Which of 13 crystals that contain carbon has a density of 5.551 g/cm³, within 0.300 g/cm³? The search answers this by calculating one candidate at a time with r2SCAN in VASP 6.6.1.

For every candidate, the mean atomic mass is already known. It is given in the table below.

```
candidate     structure  mean atomic mass (u)
ZrHf2CN2           Imm2                    81
GeC                 R3m                    42
Ta2NbC3            Cmmm                    82
Si7GeC6              Cm                    24
Ta3SiC4           P-43m                    77
Nb2V3WC3             R3                    62
GePb3C2          P6_3mc                   120
Ta2AlC             R-3m                   100
Si2Ge5C3             Cm                    46
Si2Ge2SnC          Imm2                    55
Cu2C       antifluorite                    46
Ge4SnC             P3m1                    70
Sc2MnAlC         P4/mmm                    37
```

For crystals that contain carbon, earlier results link mean atomic mass and density. A higher value of one mostly comes with a higher value of the other. The choice of candidates follows this.

The first candidate is Ta2NbC3. Its density comes out as 12.149 g/cm³. This is above the target. The next crystal is Si7GeC6, whose mean atomic mass of 24 u is lower. It gives 3.347 g/cm³. By a straight line through the last two points, the target lies near a mean atomic mass of 39 u. Of the candidates left, Sc2MnAlC is closest, with 37 u. It yields 3.993 g/cm³. The last two results define a straight line. It reaches the target at a mean atomic mass of about 68 u. Ge4SnC is nearest among those left, at 70 u, and it gives 5.521 g/cm³. The result for Ge4SnC is 5.521 g/cm³. This meets the target.